A search among crystals of space group Cm for a given band gap

We want to find, among 12 crystals of space group Cm, one whose band gap is 1.458 eV to within 0.080 eV. Each candidate is calculated in turn with HSE06@PBE in GPAW. The crystal structures used here had been relaxed beforehand with PBEsol.

Each candidate's mean atomic mass is known in advance, as shown in the following table.

```json
[
  {"candidate": "YAl2Ga2InP6", "mean atomic mass (u)": 49},
  {"candidate": "AlGaSe3", "mean atomic mass (u)": 67},
  {"candidate": "Ga4In2AsP5", "mean atomic mass (u)": 62},
  {"candidate": "Zn3HgSe4", "mean atomic mass (u)": 89},
  {"candidate": "YAl2Ga2InAs6", "mean atomic mass (u)": 71},
  {"candidate": "YAl2Ga2InN6", "mean atomic mass (u)": 40},
  {"candidate": "Ge3Sn2Te4Se", "mean atomic mass (u)": 104},
  {"candidate": "CdZnS2", "mean atomic mass (u)": 60},
  {"candidate": "YAl2Ga2InSb6", "mean atomic mass (u)": 94},
  {"candidate": "Y2HfSiO7", "mean atomic mass (u)": 45},
  {"candidate": "Cd7HgS8", "mean atomic mass (u)": 78},
  {"candidate": "Rb2Ge2I3Br3", "mean atomic mass (u)": 94}
]
```

Since earlier results for crystals of space group Cm show that those with a higher mean atomic mass mostly have a smaller band gap, we let the mean atomic mass guide which candidate comes next.

The first candidate is YAl2Ga2InSb6, and its band gap comes out as 0.859 eV. Below target. The next choice is Zn3HgSe4, with a lower mean atomic mass of 89 u. Its result is 1.478 eV. That meets the target: Zn3HgSe4 gives 1.478 eV, after two runs in total.